Out of 12 films that contain gallium, one is sought whose ionisation energy equals 6.03 eV within 0.08 eV. The ionisation energy is computed candidate by candidate with PBE in CP2K 2026.2. Before these calculations, all structures had been relaxed with PBEsol. For each candidate, earlier calculations provide the band gap. They are summarised below.

```
candidate          crystal structure    film  band gap (eV)
LiGaO2(11-20)                   R-3m   5.8 Å           2.57
AlGa4Bi5(100)                   Imm2   9.0 Å           0.19
Al4GaAs5(100)                    I-4  13.5 Å           0.58
GaInO3(0001)                     R-3   4.7 Å           1.37
Ga2AsP(11-20)                   P3m1   5.9 Å           0.91
GaAlAs2(11-20)                   R3m   6.0 Å           0.24
AlGaIn2O6(11-20)                 R-3  10.5 Å           1.45
GaIn4SbAs4(11-20)                R3m   6.5 Å           0.32
GaAlP2(11-20)                    R3m   7.7 Å           1.32
Sc2AlGa3N6(10-10)               P31m   9.9 Å           2.05
Sr3GaN3(0001)                 P6_3/m   5.4 Å           0.89
AlGaInP3(11-20)                 P3m1   5.9 Å           0.58
```

The choice among candidates rests on a trend seen earlier for films that contain gallium. There, a higher ionisation energy mostly accompanies a larger band gap.

The first candidate is Sc2AlGa3N6(10-10). Its ionisation energy comes out as 4.18 eV. The value falls short of the target, so the search moves to a larger band gap. The next candidate, LiGaO2(11-20), has 2.57 eV. It yields 6.05 eV. At 6.05 eV, the value for LiGaO2(11-20) is close enough to 6.03 eV. The search is complete after two runs.